**Locating the share of As replaced by Bi at which YAs (rock salt) attains a given mean nearest-neighbour distance**

Using PBEsol in VASP 6.6.1, we determined the share of As replaced by Bi required for the mean nearest-neighbour distance of YAs (rock salt) to equal 3.006 Å within 0.010 Å. Runs are available at 0, 25, 50, 75 and 100 % and at no other settings.

The search started at 100 %, where the value obtained was 3.118 Å. An extreme setting was used for the first run, and its value exceeded the target. The remaining candidates therefore all lay to one side of it. Moving to 50 % gave 3.004 Å.

With this value inside the tolerance, the search was concluded. An interpolation between the runs indicates that 3.006 Å itself would be obtained at roughly 50.9 %.